This search uses r2SCAN in VASP 6.6.1 to calculate the effective electron mass of 14 crystals of space group R-3m, one at a time, until one comes to 0.29 mₑ within 0.05 mₑ.

Earlier calculations already give the band gap of each candidate:

| candidate | band gap (eV) |
|---|---|
| MnTl4SnF12 | 2.814 |
| Mg3ZnS4 | 2.284 |
| ScCuS2 | 1.469 |
| LuCuO2 | 2.715 |
| BaSrHfSnO6 | 3.800 |
| LuAgO2 | 2.486 |
| Cs2SnBr3Cl3 | 2.271 |
| CsPt2Te3 | 0.836 |
| AgHF2 | 1.932 |
| Cs4GeSnCl12 | 2.848 |
| MgPb3S4 | 0.620 |
| NaN3 | 4.430 |
| Ba2HgB2O6 | 2.154 |
| TlBiSe2 | 0.465 |

Previous results for crystals of space group R-3m point to a simple pattern. Where the band gap is larger, the effective electron mass is mostly larger as well, and the search follows that. First up is NaN3, which gives 1.49 mₑ. Above target. Next is Cs4GeSnCl12, chosen for its smaller band gap (2.848 eV), and it gives 0.70 mₑ. Joining the last two results with a straight line suggests a band gap near 2.027 eV. Among those left, AgHF2 is nearest with 1.932 eV. It comes out at 0.56 mₑ. The result is above the target. Moving to a smaller band gap, we try ScCuS2 (1.469 eV), which gives 0.75 mₑ. The result for ScCuS2 moved away from the target, against the rule of thumb, so band gap is not all that counts. The search goes on. Since the value is above the target, we turn to CsPt2Te3, with a smaller band gap of 0.836 eV. It returns 0.30 mₑ. This crystal fits the target, and the search ends here.